Matching a wanted change in volume per atom within point defects in crystals that contain arsenic

Using the unnamed code with r2SCAN, we calculate the change in volume per atom of 13 point defects in crystals that contain arsenic one by one until one comes to 1.16 %, within 0.20 %. For each candidate, the distance to the site's neighbours is known from earlier calculations and is shown below.

| candidate | crystal structure | defect | mean distance to neighbours (Å) |
|---|---|---|---|
| Al4Ga4As5P3 | Pm | Si-doped, cell of 32 atoms | 2.3649 |
| AlGaIn2As2P2 | Fmm2 | Sn-doped, cell of 32 atoms | 2.6325 |
| Cu3AsS4 | Pmn2_1 | I-doped, cell of 32 atoms | 2.7252 |
| GaInAsP | R3m | S-doped, cell of 28 atoms | 2.5747 |
| TaNbAsP | Imm2 | Si-doped, cell of 36 atoms | 2.5912 |
| Al5GaAs2P4 | P3m1 | 5% Zn | 2.4158 |
| ZnInAsTe | R3m | Cl-doped, cell of 28 atoms | 2.7667 |
| In7As6P | R3 | Zn-doped, cell of 28 atoms | 2.4609 |
| Ga6In2Sb3As5 | P3m1 | P-doped, cell of 48 atoms | 2.4460 |
| AlGaAsN | Pmm2 | C-doped, cell of 32 atoms | 2.0143 |
| AlIn2As3 | P3m1 | Ge-doped, cell of 48 atoms | 2.5958 |
| Zn2GeSnAs4 | I-4 | In-doped, cell of 40 atoms | 2.6117 |
| Al4SbAsP2 | R3m | Se-doped, cell of 32 atoms | 2.5505 |

Earlier results for point defects in crystals that contain arsenic show that those with a larger distance to the site's neighbours mostly have a larger change in volume per atom. This guides the choice of candidates.

The calculation for Al5GaAs2P4 with 5% Zn, the first candidate, yields a change in volume per atom of -0.12 %. To raise the value, the next candidate has a larger distance to the site's neighbours. This is S-doped GaInAsP at 2.5747 Å, giving 1.03 %. That meets the target of 1.16 % within the tolerance. The search ends here, after two runs.